At which biaxial strain in the (001) plane does the volume per atom of MnO2 (P4_2nm) reach 9.22 Å³, within 0.03 Å³? Calculations with r2SCAN in VASP 6.6.1 answer this. Calculations can be done at -1.5, 0, +1.5 and +3 % and at no other setting.

The first run, at +3 %, gives 9.57 Å³.
It is known that stretching a crystal usually gives it more volume. With the current value too high, the search continues at 0 %, which yields 9.20 Å³.
This is within the tolerance, and the search ends.
By interpolation between the runs, exactly 9.22 Å³ corresponds to about +0.16 %.